At which pressure does the change in volume per atom of WGeO5 (I4mm) reach -2.0 %, within 0.2 %? Calculations with PET-MAD-S 1.6 in UPET answer this. Only the settings 1.5, 3, 4.5 and 6 GPa are available for runs.

The search begins at 6 GPa, with a result of -4.0 %. The search started from an extreme setting. That run gave a value that was too low. All remaining settings therefore lie on one side. The next choice was 3 GPa, which gave -2.1 %. The result lies within the tolerance. No further runs are needed.